Search over pressure for a chosen minimum direct gap of SiGe2 (Imm2)

This section looks for the pressure that gives SiGe2 (Imm2) a minimum direct gap of 1.71 eV, within 0.01 eV. All runs use HSE06 in PySCF. Atomic positions and cells were relaxed beforehand with PBEsol. Calculations are available only at 0, 2, 4 and 8 GPa.

A first calculation at 4 GPa yields 1.69 eV. The result is too low. A single run cannot show the direction. The next run is at 2 GPa, and it gives 1.72 eV. This meets the target. At 2 GPa the value is 1.72 eV. The search took two runs. By interpolation, the setting for exactly 1.71 eV is about 2.67 GPa.